Among 8 films that contain beryllium, which one has a band gap of 2.791 eV, within 0.080 eV? To answer this, we calculate the band gap with PBE in the unnamed plane-wave code, one candidate after another.

Earlier calculations give the mean nearest-neighbour distance for every candidate. The following table lists them.

\begin{tabular}{lrrr}
\hline
candidate & crystal structure & film & mean nearest-neighbour distance (Å) \\
\hline
MgBe3O4(11-20) & P3m1 & 7.2 Å & 1.641 \\
BeCdTeSe(11-20) & P3m1 & 12.5 Å & 2.372 \\
Be3CdTe2S2(11-20) & R3m & 5.9 Å & 2.233 \\
BeS(110) & zinc blende & 15.5 Å & 2.081 \\
YNbBe2Si2(11-20) & P-3m1 & 3.7 Å & 2.364 \\
ZnBe3TeSe2S(010) & Cm & 3.8 Å & 2.152 \\
ZnBe3Te2S2(11-20) & R3m & 9.6 Å & 2.223 \\
BeCdSn2P4(100) & I-4 & 8.5 Å & 2.347 \\
\hline
\end{tabular}

Earlier results for films that contain beryllium show a pattern. Those with a larger mean nearest-neighbour distance mostly have a smaller band gap. This guides the choice of candidates.

A first calculation, for Be3CdTe2S2(11-20), gives a band gap of 1.605 eV.

The value is too low. A smaller mean nearest-neighbour distance is called for, so BeS(110) comes next (2.081 Å). The result is 2.786 eV.

The search is complete after two runs. This is the crystal sought.